Which of 9 crystals of space group R3m that contain sulfur has a band gap of 1.1 eV, within 0.1 eV? The band gap is calculated with PBE0@PBE in GPAW, one candidate at a time. The structures used here are those obtained by relaxation with PBE+D3(BJ). Known values of mean atomic mass for the candidates are listed below.

```
candidate	mean atomic mass (u)
Sb2TeSeS	96
NaHS	19
WSeS	98
WS2	83
SbAsTe2S	97
CdSnS2	74
GaInS2	62
Sb2Te2S	106
Al2SeS	41
```

Among crystals of space group R3m that contain sulfur, a higher mean atomic mass has mostly gone with a smaller band gap in earlier results. The choice of candidates follows this. SbAsTe2S is calculated first and gives a band gap of 0.8 eV. The result falls short of the target. The next candidate should have a lower mean atomic mass, and WS2, at 83 u, is chosen. It yields 2.0 eV. By a linear estimate from the last two results, the target corresponds to a mean atomic mass near 94 u. Sb2TeSeS, with 96 u, is the closest remaining candidate and gives 1.1 eV. This crystal fulfils the condition. The search ends after three runs.